**Setting the band gap of Hf2SiSnO8 (I-4m2) by varying the biaxial strain in the (100) plane**

For Hf2SiSnO8 (I-4m2), we look for the biaxial strain in the (100) plane that brings the band gap to 2.922 eV, within 0.030 eV. The runs are done with PBE in GPAW 26.7.0. Runs can only be done at -2, -1, 0, +1 and +2 %. Nothing in between is available.

At -1 %, the first calculation yields 3.500 eV. This is too high, and a single run does not show which way to go. A second run at -2 % gives 3.620 eV. Wrong direction: the next setting is 0 %, on the opposite side, and it yields 3.382 eV. Not far enough yet, so the search moves on to +2 %, which gives 2.929 eV. This lies within the tolerance, and the search ends.